The question is at which biaxial strain in the (001) plane the band gap of HfGeO4 (Cmmm) reaches 1.403 eV, within 0.007 eV. Calculations with LDA in SIESTA answer it. Runs are available only at the following settings: -1, 0, +1 and +2 %.

Starting at 0 % gives a value of 1.417 eV. This is too high. One run does not show which way to go. A second run at +1 % gives 1.381 eV. No available setting meets the target of 1.403 eV. The two neighbouring settings 0 % and +1 % bracket it. Both results fall outside the tolerance. The nearest is 0 %, which gives 1.417 eV. Linear interpolation puts the target near +0.4 %.